## Screening films with (110) faces for a wanted value of electron affinity

Problem: which of 13 films with (110) faces has an electron affinity of 1.249 eV, within 0.200 eV? I calculate the electron affinity with PBEsol in GPAW, one candidate at a time. The structures used here had already been relaxed with r2SCAN. I start from the band gaps found in earlier calculations, listed here for each candidate.

| candidate | crystal structure | film | band gap (eV) |
|---|---|---|---|
| ZrSeS(110) | Imma | 10.7 Å | 0.553 |
| MgPb2Te2Se(110) | I4mm | 12.6 Å | 0.529 |
| Na2Se(110) | antifluorite | 14.5 Å | 1.974 |
| LiCl(110) | rock salt | 19.7 Å | 5.232 |
| NaLuSeS(110) | I4_1md | 11.9 Å | 2.080 |
| Rb2SiF6(110) | Fm-3m | 12.2 Å | 6.660 |
| CaC2(110) | I4/mmm | 8.1 Å | 1.498 |
| SnSiO4(110) | C222_1 | 5.1 Å | 2.735 |
| LiInO2(110) | I4_1/amd | 4.6 Å | 1.022 |
| BeSiAs2(110) | I-42d | 15.1 Å | 0.429 |
| Cd2Sn3O8(110) | C2/m | 10.9 Å | 1.064 |
| ZnSnSb2(110) | I-42d | 4.4 Å | 0.564 |
| MgTe(110) | rock salt | 16.7 Å | 0.354 |

I choose using a trend from earlier results for films with (110) faces: where the band gap is larger, the electron affinity is mostly smaller.

The first candidate is MgTe(110). Its electron affinity is 4.476 eV.

Too high. I move to a larger band gap and choose LiCl(110) (5.232 eV), which gives 1.192 eV.

This crystal meets the requirement, and the search ends.